# What biaxial strain in the (001) plane gives Mn2Sb (P4/nmm) the volume per atom we are after

To find the biaxial strain in the (001) plane at which Mn2Sb (P4/nmm) has a volume per atom of 16.18 Å³ (within 0.03 Å³), I did a series of PBE runs with VASP. The calculations can only be run at -2.4, -1.6, -0.8 and 0 %.

A first calculation at 0 % came out at 16.55 Å³. So far the value had come out too high. As stretching a crystal usually gives it more volume, the sensible next step was -0.8 %, and that run gave 16.37 Å³. Going by a straight line through the two most recent runs, the target should lie near -1.64 %. I used the nearest available setting, -1.6 %, which gave 16.19 Å³. That falls within the tolerance, so no further runs were needed.

The table below gathers all of those runs, in the order they were made.

```
strain (%)	volume per atom (Å³)
0	16.55
-0.8	16.37
-1.6	16.19
```